**Band gap of crystals that contain aluminium: search for a target value**

Which of 13 crystals that contain aluminium has a band gap of 1.74 eV within 0.10 eV? Candidates are calculated one after the other with PBE in CP2K 2026.2. All calculations used geometries relaxed beforehand with PBEsol.

The following table lists the candidates with their mean atomic masses, which are known beforehand.

| candidate | mean atomic mass (u) |
|---|---|
| Al2FeBiO6 (R3) | 41.5 |
| LaScAlBiO6 (I-4) | 51.6 |
| Al2CoRu (I4_1/amd) | 53.5 |
| Al2In3As5 (Imm2) | 77.3 |
| ScAlO3 (C2/m) | 24.0 |
| YAl2InN4 (I-4) | 39.2 |
| AlGa4In2As7 (Imm2) | 75.7 |
| Sc2Ta2Al3 (P6/mmm) | 76.1 |
| Al3InP4 (P-43m) | 40.0 |
| AlBiO4 (P3_221) | 50.0 |
| Ti2NbAl5 (Pmm2) | 40.4 |
| Al2GaInS6 (R3) | 43.1 |
| Al2GaN3 (Pmmn) | 27.6 |

Among crystals that contain aluminium, a higher mean atomic mass has mostly been found together with a smaller band gap in earlier results. This trend is used to select candidates.

1. The search starts with Al2FeBiO6, which gives 0.90 eV.
2. Since the value is below the target, Al2GaN3 is chosen next for its lower mean atomic mass of 27.6 u. It yields 2.63 eV.
3. The linear estimate is a mean atomic mass of about 34.8 u. Among the candidates not yet calculated, YAl2InN4 is closest with 39.2 u. It gives 1.87 eV.
4. A linear estimate from the last two results gives a mean atomic mass of roughly 41.2 u. The closest remaining candidate is Ti2NbAl5 (40.4 u), with a result of 0.00 eV.
5. The result falls short of the target. The next candidate has a lower mean atomic mass: Al3InP4 (40.0 u), which gives 1.80 eV.

This meets the target of 1.74 eV, so the search ends with this crystal after five runs.